Which of 13 films with (111) faces has a surface energy of 1.2 J/m², within 0.1 J/m²? The surface energy is calculated for one candidate at a time with PBE in VASP 6.6.1. The mean nearest-neighbour distance of each candidate is known from earlier calculations. The table lists it.

| candidate | crystal structure | film | mean nearest-neighbour distance (Å) |
|---|---|---|---|
| AuBi2(111) | fluorite | 8.2 Å | 3.0366 |
| Fe3Ni(111) | Cu3Au type | 6.2 Å | 2.5240 |
| MgCd3(111) | Cu3Au type | 7.7 Å | 3.1477 |
| Cu(111) | fcc | 16.8 Å | 2.5573 |
| In(111) | fcc | 8.3 Å | 3.3462 |
| Al3Ag(111) | Cu3Au type | 4.7 Å | 2.8758 |
| TeS3(111) | Im-3m | 4.8 Å | 2.5717 |
| TaAg3(111) | Cu3Au type | 9.6 Å | 2.7670 |
| Cs2TeCl6(111) | Fm-3m | 6.2 Å | 2.8116 |
| Pd(111) | fcc | 20.5 Å | 2.7842 |
| CeSn3(111) | Cu3Au type | 10.9 Å | 3.2327 |
| NiAg3(111) | Cu3Au type | 9.2 Å | 2.7470 |
| CoSi2(111) | fluorite | 9.3 Å | 2.3075 |

For films with (111) faces, earlier results link mean nearest-neighbour distance and surface energy. A larger mean nearest-neighbour distance usually comes with a lower surface energy. The next candidate is chosen on this basis.

1. The first candidate is CoSi2(111). Its surface energy comes out at 1.5 J/m².
2. That is too high. The next candidate has a larger mean nearest-neighbour distance. It is Fe3Ni(111), at 2.5240 Å, and it gives 2.1 J/m².
3. This is a step away from the target, contrary to the rule of thumb. The mean nearest-neighbour distance of Fe3Ni(111) did not predict it well. The search continues. Being too high, the result points towards a larger mean nearest-neighbour distance. The choice falls on AuBi2(111) (3.0366 Å), which gives 0.4 J/m².
4. A straight line through the last two results reaches the target at a mean nearest-neighbour distance near 2.7954 Å. The closest candidate still left is Pd(111) (2.7842 Å), which gives 1.3 J/m².

This is the crystal sought. The search took four runs.